The task: find, among 13 crystals of space group R-3m, one with a density of 2.5 g/cm³, to within 0.4 g/cm³. Each candidate is calculated separately with r2SCAN in the unnamed code. The table below gives the mean atomic mass of all candidates. These values are known beforehand.

| candidate | mean atomic mass (u) |
|---|---|
| CaLiMg3B3N6 | 16.89 |
| LiScO2 | 20.97 |
| TiWC2 | 63.93 |
| Hf2Ni3S2 | 85.31 |
| NiAuO2 | 71.92 |
| NbSn3S8 | 58.79 |
| BaHgSe2 | 123.97 |
| W3Mo4 | 133.62 |
| CuAg3O2 | 69.86 |
| BaHfAs2 | 116.42 |
| AuPt | 196.03 |
| CsCd4As3 | 100.91 |
| Ag5Br2N | 89.15 |

For crystals of space group R-3m, a higher mean atomic mass mostly means a higher density. We use this to choose the next candidate.

The search begins with CuAg3O2, which gives 7.0 g/cm³. Above the target. Next candidate: LiScO2, with a lower mean atomic mass of 20.97 u. Result: 2.8 g/cm³. So this is the crystal we were looking for.